The task is to find the pressure that brings the density of AlF3 (R-3c) to 3.359 g/cm³ within 0.030 g/cm³. To this end, calculations were performed with PBEsol in GPAW. Only the settings 0, 2.5, 5 and 10 GPa are open to calculation in the present work.

The initial run was made at 10 GPa and produced 3.740 g/cm³. The value obtained so far is too high. Since pressure raises the density, the next run was made at 2.5 GPa, which gives 3.358 g/cm³. The search is therefore complete, having required two runs in total. If the runs are interpolated, 3.359 g/cm³ exactly is expected at approximately 2.52 GPa.